**MgB2 (P6/mmm): adjusting strain along [0001] under uniaxial stress to reach a wanted product of resistivity and mean free path**

The question is at which strain along [0001] under uniaxial stress the product of resistivity and mean free path of MgB2 (P6/mmm) reaches 9.324 ×10⁻¹⁶ Ω m², to within 0.010 ×10⁻¹⁶ Ω m². We answer it by calculation with r2SCAN in the unnamed code. It is worth stating the constraint explicitly: the only settings available for runs are -1.6, -0.8, 0, +0.8 and +1.6 %.

We begin at 0 % and obtain 9.233 ×10⁻¹⁶ Ω m². That is too low, and from one run we cannot tell which way to go. So we try +0.8 % as well, which gives 9.330 ×10⁻¹⁶ Ω m². The result is close enough to the target of 9.324 ×10⁻¹⁶ Ω m², and no further runs are needed.